**Finding the strain along [100] under uniaxial stress at which Hf2TiTaSi4 (Pmmm) reaches a target mean nearest-neighbour distance**

The aim here is to find the strain along [100] under uniaxial stress at which the mean nearest-neighbour distance of Hf2TiTaSi4 (Pmmm) equals 2.6291 Å to within 0.0007 Å. The calculations use r2SCAN as implemented in VASP. Calculations are available only at -1.5, -0.75, 0, +0.75 and +1.5 %.

At −1.5 %, the starting point, the value is 2.6147 Å.

It is known that stretching a crystal usually moves its atoms apart. Given a result that is too low, the search continued with −0.75 %, which gave 2.6185 Å.

A straight line through the previous two results crosses the target at about +1.34 %. Taking the nearest available setting, +1.5 %, yields 2.6292 Å.

This meets the target 2.6291 Å within the tolerance, and no further run is needed.